## Search over share of Zn replaced by Cd for a target formation energy of MgZn5O6 (C2)

The target is a formation energy of -1.601 eV/atom for MgZn5O6 (C2), with a tolerance of 0.020 eV/atom. The setting varied is share of Zn replaced by Cd, and each point is calculated with PBEsol in VASP. No settings other than 0, 20, 60, 80 and 100 % can be run.

At 100 %, the first calculation yields -1.289 eV/atom.

Too high a value from the first run, made at the outermost setting, leaves one side to search. Running 80 % next yields -1.362 eV/atom.

A straight line through the two latest results crosses the target at roughly 15 %. With 20 % as the nearest available setting, the run gives -1.599 eV/atom.

The tolerance is met, and the search concludes.

The runs, in the order in which they were made:

| share replaced (%) | formation energy (eV/atom) |
|---|---|
| 100 | -1.289 |
| 80 | -1.362 |
| 20 | -1.599 |